## Reaching a target volume per atom in Al6CuRu2 (C2/m) by varying the strain along [100] under uniaxial stress

The question: at which strain along [100] under uniaxial stress does the volume per atom of Al6CuRu2 (C2/m) reach 13.963 Å³, within 0.009 Å³? Calculations with PBEsol in GPAW answer it. Runs are available only at -1.2, 0, +1.2 and +2.4 %.

The starting point is 0 %. There the value is 13.852 Å³. So far the value is too low. We know that stretching a crystal usually gives it more volume. The search therefore moves to +1.2 %. The result is 13.912 Å³.

Fitting a straight line to the last two runs gives about +2.2 %. So the next run is at +2.4 %. It gives 13.969 Å³. The result is close enough to 13.963 Å³. The search is complete after three runs.